Finding the share of In replaced by Ru at which In3AsP2 (Cm) has the lattice parameter c we want

Which share of In replaced by Ru brings the lattice parameter c of In3AsP2 (Cm) to 9.9398 Å? We accept anything within 0.0300 Å. To find out, we run GFN1-xTB in tblite. Nothing between the listed points is computed. The available settings are 0, 5.56, 8.33 and 16.67 %.

We start at 16.67 %. The result is 9.8889 Å. At the extreme setting used first, the computed value is too low. The remaining settings lie on a single side, and 5.56 % is taken next. It gives 10.0824 Å.

The target lies between the results at 5.56 % and 16.67 %. So we try 8.33 %, which is in between. It gives 10.0169 Å. So no available setting meets the target of 9.9398 Å. The neighbours 8.33 % and 16.67 % bracket it. Both results miss the tolerance. The nearer one is 16.67 %, giving 9.8889 Å. A linear estimate puts the target at about 13.4 %.